Which of the 11 tin-doped crystals has a change in volume per atom of -0.34 %, within 0.08 %, is found by calculating candidates in turn with PBE+D3(BJ) in VASP.

Previous calculations provide the distance to the site's neighbours of all candidates. They are collected in the following table.

| candidate | crystal structure | defect | mean distance to neighbours (Å) |
|---|---|---|---|
| Bi5SbSe6 | P3m1 | Sn-doped, cell of 36 atoms | 2.9871 |
| Al2Cu2Bi2S3Cl8 | P6_3/m | Sn-doped, cell of 34 atoms | 2.8240 |
| Hf3Se5S | P3m1 | Sn-doped, cell of 36 atoms | 2.6700 |
| HfS2 | CdI2 type | Sn-doped, cell of 27 atoms | 2.5764 |
| VBiS4 | P-6m2 | Sn-doped, cell of 24 atoms | 2.5810 |
| Bi2TeSe2 | R-3m | Sn-doped, cell of 35 atoms | 3.0008 |
| BiSbSe3 | R3m | Sn-doped, cell of 35 atoms | 2.9109 |
| Al4TeSeS2 | P3m1 | Sn-doped, cell of 32 atoms | 2.7599 |
| HfTiSe2S2 | P-3m1 | Sn-doped, cell of 24 atoms | 2.6924 |
| HfSe2 | CdI2 type | Sn-doped, cell of 27 atoms | 2.7300 |
| BiI | C2/m | Sn-doped, cell of 24 atoms | 3.1313 |

Earlier results for tin-doped crystals show that those with a larger distance to the site's neighbours mostly have a smaller change in volume per atom. This guides the choice of the next candidate.

1. Sn-doped Al2Cu2Bi2S3Cl8 is calculated first and gives -0.21 %.
2. The last result is too high, so the next candidate has a larger distance to the site's neighbours: Sn-doped BiSbSe3, with 2.9109 Å. It gives -0.33 %.

The result is within the tolerance, so this is the crystal that was looked for.